Progress on adjusting biaxial strain in its plane to bring the density of states near the Fermi level of CoTe2 (single layer) to a target value

At which biaxial strain in its plane does CoTe2 (single layer) reach a density of states near the Fermi level of 0.676 states/eV per atom, within 0.010 states/eV per atom? We settle this with revPBE calculations done in Quantum ESPRESSO 7.5. The crystal structures were relaxed beforehand with PBE, a different method from the one used for these values. We can run the calculation at -1, 0, +1 and +2 %, but not at settings between these values.

The search begins at +2 %, with a result of 0.849 states/eV per atom. The first run already used the setting at the end of the range, and its value came out too high. Only settings on one side remain, so the next run used +1 %, which gave 0.741 states/eV per atom. Taking a straight line through the last two runs, we expect the target near +0.4 %. The run at 0 %, the nearest setting available, gives 0.675 states/eV per atom. This result is inside the tolerance, so the search is complete.